Target: a maximum zone-centre phonon frequency without LO shift of 577.34 cm⁻¹ for BaSnO3 (cubic perovskite), within 0.40 cm⁻¹. The setting varied is shear strain between [001] and [110], and each run is carried out with PBE in VASP 6.6.1. Runs are possible at 0, +1.2, +2.4 and +3.6 % and at no other setting.

The search begins with a run at 0 %. The result is 574.73 cm⁻¹.

With the first run at the limit of the range giving too low a value, the remaining settings all lie on one side of it. Of these, +2.4 % is taken next. The result is 580.33 cm⁻¹.

The last two runs, joined by a straight line, point to about +1.1 %. Running at the nearest available setting, +1.2 %, gives 577.53 cm⁻¹.

As this falls within the tolerance, the search is complete after three runs.